Aim: the pressure that brings the lattice parameter a of TiMo4 (R-3m) to 2.982 Å, within 0.001 Å. Method: r2SCAN in VASP 6.6.1. My calculations are restricted to the settings 0, 2, 4 and 6 GPa, so I cannot evaluate any value in between.

My first calculation is at 0 GPa, with a result of 3.002 Å. So far the value is too high. It is known that pressure usually shortens the lattice parameters. I therefore choose 2 GPa as the next setting and obtain 2.992 Å. I estimate the target at about 4.0 GPa with a straight line through the previous two runs. Running at 4 GPa, the nearest setting, I obtain 2.982 Å. The result lies within the tolerance. I end the search after three runs.